# A worked example: biaxial strain in the (110) plane and the density of states near the Fermi level of Mn2Co2N (P4/mmm)

Here we search for one setting. What biaxial strain in the (110) plane brings the density of states near the Fermi level of Mn2Co2N (P4/mmm) to 1.319 states/eV per atom? We accept any result within 0.004 states/eV per atom. The runs use VASP with AM05. Before these calculations, each structure was relaxed with PBEsol. We can only run the calculation at a fixed set of settings. These are -2, -1, 0, +1 and +2 %.

Our starting point is 0 %. There the value is 1.277 states/eV per atom.
The result lies below the target. One run gives no direction, so we test -2 %. That gives 1.317 states/eV per atom.
That is within the tolerance, so the search ends.